**Finding the thickness of a film with (10-10) faces that gives AlAs (wurtzite) a chosen mean nearest-neighbour distance**

Using r2SCAN in GPAW 26.7.0, we look for the thickness of a film with (10-10) faces that gives AlAs (wurtzite) a mean nearest-neighbour distance of 2.400 Å, within 0.002 Å. Calculations are available only at the following settings: 3.5, 6.9, 10.4 and 13.9 Å.

The first run, at 13.9 Å, gives 2.427 Å. The first run used a setting at one end of the available range, and its value came out too high. Only the settings on one side of it therefore remain, and the next is 10.4 Å, which gives 2.416 Å. This is closer, but not yet close enough. Going further in the same direction, to 3.5 Å, we obtain 2.387 Å. The target thus lies between the results at 3.5 Å and 10.4 Å, so the next run is made at 6.9 Å, between the two. It gives 2.399 Å. The result meets the target of 2.400 Å within the tolerance, which ends the search after four runs.

Taken together, the runs just described form the sequence shown in the table below.

| thickness (Å) | mean nearest-neighbour distance (Å) |
|---|---|
| 13.9 | 2.427 |
| 10.4 | 2.416 |
| 3.5 | 2.387 |
| 6.9 | 2.399 |